Finding a given maximum zone-centre phonon frequency without LO shift among crystals of space group R3m

The maximum zone-centre phonon frequency without LO shift of 11 crystals of space group R3m is calculated one by one with PET-MAD-S 1.6 (UPET) until one reaches 348.4 cm⁻¹ within 20.0 cm⁻¹. From earlier calculations, volume per atom is already available for each candidate:

```json
[
  {"candidate": "InAlN2", "volume per atom (Å³)": 12.889},
  {"candidate": "VWPC", "volume per atom (Å³)": 11.998},
  {"candidate": "Hg2SnPb2S5", "volume per atom (Å³)": 23.960},
  {"candidate": "MgCdS2", "volume per atom (Å³)": 23.995},
  {"candidate": "Mg3Cd4Te6Se", "volume per atom (Å³)": 33.616},
  {"candidate": "Al7P3N4", "volume per atom (Å³)": 14.127},
  {"candidate": "Ti2MoSi2C5", "volume per atom (Å³)": 11.947},
  {"candidate": "CdHgS2", "volume per atom (Å³)": 25.751},
  {"candidate": "MgZn3HgSe5", "volume per atom (Å³)": 24.763},
  {"candidate": "Mg2Pb2As3P", "volume per atom (Å³)": 28.699},
  {"candidate": "InCuSe2", "volume per atom (Å³)": 24.448}
]
```

Among crystals of space group R3m, those with a larger volume per atom have mostly had a lower maximum zone-centre phonon frequency without LO shift in earlier results, so the search uses volume per atom as a guide.

1. Al7P3N4 first. Result 800.2 cm⁻¹.
2. Too high, so the search moves to a larger volume per atom. Mg2Pb2As3P, with 28.699 Å³, gives 342.1 cm⁻¹.

Accepted as the crystal looked for. Total: two runs.